Objective: an effective electron mass of 0.557 mₑ ± 0.020 mₑ among 12 crystals of space group Imm2. Method: r2SCAN in GPAW, one candidate per run.

Table of band gaps for all candidates, taken from earlier calculations:

<table>
<tr><th>candidate</th><th>band gap (eV)</th></tr>
<tr><td>SnPb2Te2Se</td><td>0.4</td></tr>
<tr><td>Zr2Pb4Sb2O13</td><td>1.9</td></tr>
<tr><td>Zn3TeSeS</td><td>1.6</td></tr>
<tr><td>Sc3AlInN5</td><td>1.3</td></tr>
<tr><td>Al2GaSb3</td><td>1.1</td></tr>
<tr><td>Zn2CdHg2S5</td><td>1.0</td></tr>
<tr><td>TiSi4C5</td><td>1.5</td></tr>
<tr><td>SnSiO4</td><td>3.6</td></tr>
<tr><td>Mg3Te2Se</td><td>2.8</td></tr>
<tr><td>CsRbSnI5F</td><td>1.0</td></tr>
<tr><td>HfSi2PbO8</td><td>2.1</td></tr>
<tr><td>NaLaHf2O6</td><td>4.7</td></tr>
</table>

Earlier results for crystals of space group Imm2 show that those with a larger band gap mostly have a larger effective electron mass. This guides the choice of candidates.

1. Run 1: Al2GaSb3, 0.170 mₑ.
2. Below target. The next candidate, Mg3Te2Se, has a larger band gap of 2.8 eV and returns 0.208 mₑ.
3. The result is too low. NaLaHf2O6, with a larger band gap (4.7 eV), follows and gives 0.964 mₑ.
4. A straight line through the last two results puts the target at a band gap of about 3.7 eV. Of the remaining candidates, SnSiO4 (3.6 eV) is nearest. It gives 0.710 mₑ.

Status after four runs: no crystal found. The results and the search rule place the band gap of the wanted crystal between 2.8 eV and 3.6 eV, and no remaining candidate has a band gap there. Closest so far: SnSiO4, with 0.710 mₑ.